Finding the strain along [001] under uniaxial stress that gives FeNiPt2 (P4/mmm) a chosen uniaxial stress

The question here is at which strain along [001] under uniaxial stress the uniaxial stress of FeNiPt2 (P4/mmm) reaches 1.8 GPa, to within 0.4 GPa. We answer it with PBEsol calculations in VASP. The available settings are -2, -1, +1 and +2 %. Any answer therefore has to be one of these values.

Our first calculation is at -1 %. The result is -1.9 GPa. The result so far is too low. Since more stretching needs more tensile stress, the next setting should lie on the side that corrects this, so we ran +2 %, which gave 3.9 GPa. A linear estimate from the last two runs puts the target at roughly +0.9 %. The nearest setting available is +1 %, and the run there yields 1.9 GPa. The value is within the tolerance, which completes the search after three runs.